We look among 13 crystals with the antifluorite structure for one with a minimum optical phonon frequency of 456.3 cm⁻¹, within 6.0 cm⁻¹. The candidates are calculated one after the other with r2SCAN, using the unnamed code. Previous calculations provide the mean nearest-neighbour distance of each candidate, and the table below gathers them together.

| candidate | mean nearest-neighbour distance (Å) |
|---|---|
| In2Ag | 2.8643 |
| Li2O | 1.9800 |
| V2Ni | 2.4020 |
| Ga2Au | 2.6459 |
| Zn2Ge | 2.5816 |
| Cd2Pt | 2.7628 |
| Mg2Sn | 2.9277 |
| Al2Au | 2.6028 |
| Na2O | 2.3803 |
| Hf2Ni | 2.6765 |
| Al2Pt | 2.5556 |
| In2Rh | 2.7370 |
| Cd2Si | 2.7806 |

The choice is guided by earlier results for crystals with the antifluorite structure, in which those with a larger mean nearest-neighbour distance mostly have a lower minimum optical phonon frequency. First, V2Ni is calculated, giving 222.5 cm⁻¹. The result is below the target. We therefore move to a smaller mean nearest-neighbour distance and take Li2O (1.9800 Å), which gives 459.2 cm⁻¹. The result fits the target, so this is the crystal in question. In all, two runs were made.